**Finding the biaxial strain in the (0001) plane that gives NiO (R-3m) the wanted volume per atom**

We want to find the biaxial strain in the (0001) plane that brings the volume per atom of NiO (R-3m) to 8.88 Å³, within 0.01 Å³. The volume per atom is calculated with PBEsol, using GPAW 26.7.0. Calculations can be run only at the following settings: 0, +1, +2 and +3 %.

The search begins at 0 %. The result is 8.76 Å³.

With the result too low, the choice of the next setting follows from the fact that stretching a crystal usually gives it more volume. Running +2 % gives 8.88 Å³.

With this result inside the tolerance, the search for 8.88 Å³ is complete after two runs.